Tuning the minimum direct gap of SiGe (R-3m) through the strain along [11-20] under uniaxial stress

At which strain along [11-20] under uniaxial stress does SiGe (R-3m) reach a minimum direct gap of 1.02 eV, within 0.02 eV? This is answered with HSE06@PBE calculations in GPAW 26.7.0. All crystal structures had previously been relaxed using PBEsol. Only the settings 0, +1, +2 and +3 % are available for calculation.

A first calculation at 0 % gives 1.13 eV. At the starting setting, which lies at one end of the range, the value came out too high. All remaining candidates lie on one side of this setting. Of these, +2 % was run next. Its result is 0.91 eV. A linear estimate from the last two runs places the target near +1.0 %. The run at +1 %, the nearest available setting, gives 1.02 eV. The target is met within the tolerance. The search ends with this run.